### A search for a target mean nearest-neighbour distance of Mg4TeSeS2 (P3m1) by adjusting the biaxial strain in the (0001) plane

For Mg4TeSeS2 (P3m1), the biaxial strain in the (0001) plane is varied until the mean nearest-neighbour distance reaches 2.4993 Å within 0.0020 Å, with each run calculated by PET-OMat-S in UPET. At settings other than -4.5, -3, -1.5 and 0 %, no runs could be done.

We start at 0 %, which gives 2.5307 Å. Up to this point the value was too high. It is known that stretching a crystal usually moves its atoms apart, so the search moved to −1.5 % and obtained 2.5203 Å. From a straight line through the last two runs, the target should be reached near −4.5 %. The run at −4.5 %, the nearest available setting, gives 2.5004 Å. This meets the target within the tolerance, which ended the search.